**Which share of Hf replaced by Sn gives HfC (zinc blende) the wanted mean nearest-neighbour distance**

I looked for the share of Hf replaced by Sn that gives HfC (zinc blende) a mean nearest-neighbour distance of 2.1774 Å, allowing 0.0020 Å either way. The calculations use PBE in CP2K. The available runs cover 0, 25, 50, 75 and 100 % and nothing in between.

The run at 100 % comes out at 2.2151 Å. My first run used a setting at one end of the available range, and the value came out too high. That left only the settings on one side. I ran 50 % next, and it gave 2.1897 Å.

By a linear estimate from the last two runs, the target lies near 26 %. I run the closest available setting, 25 %, and get 2.1830 Å. The linear estimate from the last two points is 4 %. I take 0 % as the nearest available setting. It gives 2.1768 Å. This result meets the target within the tolerance, and four runs were enough.